Which share of Sr replaced by Pb brings the density of SrO (rock salt) to 7.779 g/cm³, within 0.300 g/cm³? Calculations with SCAN, carried out in VASP 6.6.1, settle this. Runs are possible at 0, 25, 50, 75 and 100 % and at no other setting.

Starting at 0 %, we obtain 5.007 g/cm³. The opening run sat at one end of the range of settings. Its value is too low. This leaves only the settings on one side. The search continues with 50 %, which yields 7.814 g/cm³. The tolerance is satisfied. The search therefore ends. By interpolation, a value of precisely 7.779 g/cm³ corresponds to about 49.4 %.